## Search over biaxial strain in the (001) plane for a chosen volume per atom of Ga5Sb2As3 (Cm)

At which biaxial strain in the (001) plane does the volume per atom of Ga5Sb2As3 (Cm) come to 24.511 Å³, within 0.060 Å³? This was answered with PBEsol calculations in VASP. Runs were possible only at -3.6, -2.4, -1.2 and 0 %.

A first calculation at -2.4 % returned 24.161 Å³.

The value so far was too low. Since stretching a crystal usually gives it more volume, the next run used 0 %, which gave 24.918 Å³.

The last two results, joined by a straight line, pointed to about -1.3 %. The nearest setting was -1.2 %, which gave 24.535 Å³.

As this lay within the tolerance, the search stopped here, having used three runs.